We search 13 crystals that contain oxygen for a band gap of 2.043 eV, within 0.200 eV. Each candidate needs its own calculation. These use PBEsol+D3 in GPAW. Before these calculations, all structures were relaxed with PBE. Each candidate comes with a known mean atomic mass. Here are the values.

| candidate | structure | mean atomic mass (u) |
|---|---|---|
| Li4CS6O | P31m | 21 |
| GeSnO4 | Pmn2_1 | 43 |
| AlInO3 | R3 | 38 |
| SiO2 | P3_221 | 20 |
| Mg3ZnO4 | Amm2 | 25 |
| SiO2 | C222_1 | 20 |
| Ga3PO7 | R3m | 32 |
| LiAlSi2O6 | C2/c | 19 |
| GeSnO4 | I4_1md | 43 |
| Li2Al2Si3GeO12 | P1 | 21 |
| BaNa2MgP2O8 | P-3 | 28 |
| InCuO2 | P4mm | 53 |
| LiInO2 | P4/mmm | 38 |

Among crystals that contain oxygen, a higher mean atomic mass mostly goes with a smaller band gap. This is known from earlier results. It guides the choice of candidates. We start with GeSnO4 (Pmn2_1). The result is 0.404 eV. The last result is too low. We therefore try AlInO3, whose mean atomic mass of 38 u is lower. This gives 2.178 eV. This crystal meets the tolerance. The search ends after two runs.